### The net spin moment per atom of films with (110) faces that contain ruthenium: selecting a candidate with a desired value

Which of 11 films with (110) faces that contain ruthenium has a net spin moment per atom of 0.5 μB, to within 0.1 μB? To answer this, the net spin moment per atom is calculated with PBEsol in VASP for one candidate at a time. Earlier calculations provide the density of states near the Fermi level for every candidate, as given in the following table.

<table>
<tr><th>candidate</th><th>crystal structure</th><th>film</th><th>DOS within 0.2 eV of the Fermi level (states/eV per atom)</th></tr>
<tr><td>VNi2RuSi4(110)</td><td>–</td><td>8 Å, V at the surface</td><td>0.49</td></tr>
<tr><td>Fe2Ni3Ru(110)</td><td>P4/mmm</td><td>7.1 Å</td><td>1.15</td></tr>
<tr><td>CoNiRu2(110)</td><td>Pmmm</td><td>8.4 Å</td><td>1.38</td></tr>
<tr><td>Fe5Co3Ru2(110)</td><td>–</td><td>10 Å, Ru at the surface</td><td>1.07</td></tr>
<tr><td>CoRuSiGe(110)</td><td>P4mm</td><td>6.6 Å</td><td>0.83</td></tr>
<tr><td>Al6Co4Ni5Ru5(110)</td><td>–</td><td>10 Å, Co at the surface</td><td>0.94</td></tr>
<tr><td>ScTaFeRu(110)</td><td>P4mm</td><td>8.7 Å</td><td>0.86</td></tr>
<tr><td>Al4CoPtRu2(110)</td><td>P4/mmm</td><td>4.2 Å</td><td>1.06</td></tr>
<tr><td>AlCo2Ru(110)</td><td>–</td><td>8 Å, Ru at the surface</td><td>1.09</td></tr>
<tr><td>Co3IrRu(110)</td><td>I4mm</td><td>3.7 Å</td><td>1.53</td></tr>
<tr><td>Fe2PdRu(110)</td><td>P4/mmm</td><td>8.4 Å</td><td>1.46</td></tr>
</table>

Previous results for films with (110) faces that contain ruthenium indicate that the net spin moment per atom is mostly larger where the density of states near the Fermi level is higher. This relation informs the selection. The first calculation, for Fe2Ni3Ru(110), gives a net spin moment per atom of 1.3 μB. To lower the result, the search moves to a lower density of states near the Fermi level, selecting CoRuSiGe(110) (0.83 states/eV per atom). The value obtained is 0.1 μB. A linear estimate from the last two results suggests a density of states near the Fermi level of roughly 0.94 states/eV per atom. Among the candidates left, Al6Co4Ni5Ru5(110) (0.94 states/eV per atom) is nearest, and its calculation yields 0.5 μB. The result matches the target of 0.5 μB, so this crystal is the one sought.